Adjustment of biaxial strain in the (100) plane to reach a set volume per atom for Mg3Zn5O8 (Cm)

Calculations with rigid-ion Morse in LAMMPS 22 Jul 2025 were used to find at which biaxial strain in the (100) plane the volume per atom of Mg3Zn5O8 (Cm) came to 11.784 Å³, within 0.010 Å³. Calculations could be carried out only at -2.25, -1.5, -0.75 and 0 %.

The run at -0.75 % came first and gave 11.733 Å³. The value so far was too low. Since stretching a crystal usually gives it more volume, the next run used 0 %, which gave 11.788 Å³. The target of 11.784 Å³ was thereby met within the tolerance, and the search ended after two runs. Interpolating between the runs, exactly 11.784 Å³ would have been reached at about -0.055 %.